Locating the share of Cu replaced by Cd at which CuAg (P4/nmm) attains a target distance to the site's neighbours

For CuAg (P4/nmm), the share of Cu replaced by Cd required for a distance to the site's neighbours of 2.6481 Å within 0.0060 Å is located by successive PBEsol runs in VASP 6.6.1. Calculations are available only at the following settings: 0, 6.25, 12.5 and 25 %.

Starting at 12.5 %, the calculation returns 2.7582 Å.

The value exceeds the target, and the direction of change is not yet known. A run at 0 % gives 2.6454 Å.

This lies within the tolerance, and the search ends.